Calculations with PET-MAD-S 1.6 in UPET serve to locate the biaxial strain in the (001) plane at which PbZrO3 (Amm2) reaches a mean nearest-neighbour distance of 2.1067 Å, within 0.0010 Å. Only the settings -1, 0, +1 and +2 % were available for the runs.

Starting at 0 %, the calculation gives 2.0987 Å. It is known that stretching a crystal usually moves its atoms apart. With the current value too low, this points to +1 %, and the result there is 2.1041 Å. That step was in the right direction yet too small. Going further, to +2 %, gives 2.1099 Å. No available setting reaches the target of 2.1067 Å within the tolerance. It lies between the results for the neighbouring settings +1 % and +2 %, but neither comes close enough. The closest is +1 %, with 2.1041 Å, and a straight line between the two results reaches 2.1067 Å at about +1.4 %.